## A search over crystals that contain vanadium for a set formation energy

The task is to find, among 10 crystals that contain vanadium, a crystal whose formation energy is -0.5308 eV/atom. A deviation of 0.0400 eV/atom is allowed. The calculations use PBEsol in the unnamed plane-wave code, one crystal after another.

The mean atomic mass of each candidate is already known. It is listed below.

```
candidate	structure	mean atomic mass (u)
VGeN2F2	Pm	32
TaVSe5	P2/m	90
NbV3N4	Pm-3m	38
Ti2VC2N	I4mm	31
TaVMoC2	R3m	70
VReSi4	C2/m	58
VNi3Si4	Pm	42
TiVSiGe	Cmm2	50
V2GeO4F2	Pnma	31
V2CoNi2Si4	P3m1	43
```

Among crystals that contain vanadium, a higher mean atomic mass mostly goes with a higher formation energy. This is known from earlier results, and it guides our choice. For TaVMoC2, the first candidate, we get -0.4414 eV/atom. The result lies above the target. So we turn to VReSi4, which has a lower mean atomic mass of 58 u. Its value is -0.5440 eV/atom. This matches the target of -0.5308 eV/atom, so this crystal is the answer.